Search over thickness of a film with (11-20) faces for a target band gap of Zn2CdO3 (P3m1)

At which thickness of a film with (11-20) faces does the band gap of Zn2CdO3 (P3m1) come to 0.986 eV, to within 0.020 eV? Calculations with PBE in GPAW 26.7.0 are used to find out. Only the settings 5.1, 6.7, 8.4 and 10.1 Å can be run.

The first run, at 5.1 Å, gives 1.178 eV. Run 1 was made at an extreme setting. Its result exceeds the target, which leaves the settings on one side as the only candidates. 8.4 Å follows and yields 0.881 eV. The runs at 5.1 Å and 8.4 Å enclose the target. The intermediate setting 6.7 Å gives 0.997 eV. This meets the target of 0.986 eV within the tolerance, and the search stops here.